**Tuning TiO2 (I4_1/amd) to a target minimum direct gap by way of the strain along [001] under uniaxial stress**

This search looks for the strain along [001] under uniaxial stress that brings the minimum direct gap of TiO2 (I4_1/amd) to 2.382 eV, within 0.004 eV, using PBEsol in VASP 6.6.1. Possible settings: -2.4, -1.2, 0, +1.2 and +2.4 % only.

Starting at 0 %: 2.414 eV. That is too high, and one run does not show which way to go, so a second run is made at -2.4 %. It gives 2.375 eV. The target lies between the results at -2.4 % and 0 %, so the next run is at -1.2 %, between them. It gives 2.393 eV. No setting meets the target of 2.382 eV. The results of -2.4 % and -1.2 %, neighbouring settings, lie on either side of it, but neither is within the tolerance. Closest is -2.4 %, with 2.375 eV. A straight line between the two results reaches 2.382 eV at about -1.9 %.

All runs above, in order of execution:

| strain (%) | minimum direct gap (eV) |
|---|---|
| 0 | 2.414 |
| -2.4 | 2.375 |
| -1.2 | 2.393 |